For Ba2HfTiO6 (Pmm2), the biaxial strain in the (001) plane is varied until the minimum direct gap lies within 0.02 eV of 2.67 eV. The minimum direct gap at each setting is calculated with PBEsol in Quantum ESPRESSO. Runs are available only at -2, -1, 0, +1 and +2 %.

The search starts at 0 %, where the value is 2.72 eV.

Above target. A second point at -1 % is needed to see the direction and gives 2.80 eV.

A linear estimate from the last two runs puts the target near +0.6 %. The closest setting available is +1 %, and it yields 2.66 eV.

This is within the tolerance, and the search ends.